This part looks for a crystal among 10 crystals that contain tantalum whose formation energy is -0.5293 eV/atom, with a tolerance of 0.0400 eV/atom. Candidates are calculated one after the other with PBEsol, using GPAW 26.7.0.

The volume per atom of each candidate is already known from earlier calculations and is listed in the table below.

```
candidate         volume per atom (Å³)
Ta3Si2Ge4 (C222)                  15.4
TaAl (P3m1)                       17.1
TiTaW2Mo4 (R-3m)                  15.6
HfTaSi2Ge2 (C2)                   15.8
TaNb3As4P4 (Cm)                   16.7
TaIr2W (P4/mmm)                   15.2
HfTaC2 (P-4m2)                    14.6
LuTaO4 (I-4m2)                    14.2
TaSN (P2_1/c)                     13.3
TaSbSe5 (I4mm)                    44.7
```

Earlier results for crystals that contain tantalum show that those with a larger volume per atom mostly also have a higher formation energy. This was used to guide the choice of candidates.

The first calculation is for LuTaO4 and gives -3.2055 eV/atom.

Since the result is below the target, a crystal with a larger volume per atom is chosen next. This is TaSbSe5, whose volume per atom is 44.7 Å³, and it gives 0.0966 eV/atom.

The value is too high. The next choice is therefore TaAl, which has a smaller volume per atom of 17.1 Å³, and its result is -0.0133 eV/atom.

Since the result is above the target, a crystal with a smaller volume per atom is chosen next. This is HfTaC2, whose volume per atom is 14.6 Å³, and it gives -0.1844 eV/atom.

Since no untried candidate has a volume per atom between 14.2 Å³ and 14.6 Å³, which is where the results and the search rule place the wanted crystal, the search ends without a result. HfTaC2 came closest, with -0.1844 eV/atom.